This search covers 10 crystals of 5 elements. The goal is a minimum direct gap of 6.00 eV within 0.10 eV, and candidates are calculated one after another using HSE06@PBE in GPAW 26.7.0. Structural relaxation was done separately, with r2SCAN, ahead of the calculations reported here.

The candidates and their known mean atomic mass are listed below.

```
candidate,mean atomic mass (u)
SrCaHfPbO6 (F-43m),61
LaAgPbTeO6 (F-43m),68
HfSiGePbO8 (P-1),51
KBe2BCl2O3 (R32),21
TaAlSiGeO8 (I-4m2),36
MgCdSiGeO6 (R3),33
ZnCd3PbTe4Se (C222),120
BaZrHfPbO6 (Pmmm),71
BaNaLaTeO6 (F-43m),52
LiLaZrHfO6 (I-4),51
```

We rely on a trend seen earlier for crystals of 5 elements: where the mean atomic mass is higher, the minimum direct gap is mostly smaller. This helps decide which candidate comes next.

We start with SrCaHfPbO6. It gives 4.34 eV. Too low. We move to a crystal with a lower mean atomic mass, namely TaAlSiGeO8 (36 u), which gives 5.99 eV. This crystal falls within the tolerance of the target, so the search ends with it.